Screening crystals of four elements for a target mean nearest-neighbour distance

To find which of 12 crystals of four elements reaches a mean nearest-neighbour distance of 2.806 Å (within 0.020 Å), candidates were run one by one with PBE+D3(BJ) in the unnamed plane-wave code.

Known values of mean atomic mass for all candidates are given in the following table.

| candidate | structure | mean atomic mass (u) |
|---|---|---|
| Bi3SbTe3Se3 | Pm | 137 |
| WMoSe3S | Pmn2_1 | 91 |
| Ga2Ag2TeSe3 | P3m1 | 90 |
| Bi5SbTe8Se | Cm | 151 |
| ReMoSe2S2 | P-6m2 | 84 |
| Ta3RuSeS7 | P3m1 | 79 |
| VSn2Se3S3 | P3m1 | 69 |
| Bi2SCl2O | P-4m2 | 89 |
| TiNbSnS6 | Cm | 50 |
| Sb4Te2Se3S | Pm | 101 |
| VGaSe2S2 | P-6m2 | 57 |
| SrPbPI | Pmm2 | 113 |

Among crystals of four elements, a higher mean atomic mass has mostly gone with a larger mean nearest-neighbour distance in earlier results, and the search uses this as a guide.

ReMoSe2S2 was calculated first and gives 2.468 Å. With the result too low, the search moves to Bi3SbTe3Se3, whose mean atomic mass is 137 u, a higher value. It yields 2.919 Å. A straight line through the last two results puts the target at a mean atomic mass of about 124 u. Of the remaining candidates, SrPbPI comes nearest (113 u), and it gives 2.879 Å. With the result too high, the search moves to Sb4Te2Se3S, whose mean atomic mass is 101 u, a lower value. It yields 2.812 Å. At 2.812 Å, Sb4Te2Se3S satisfies the target in four runs.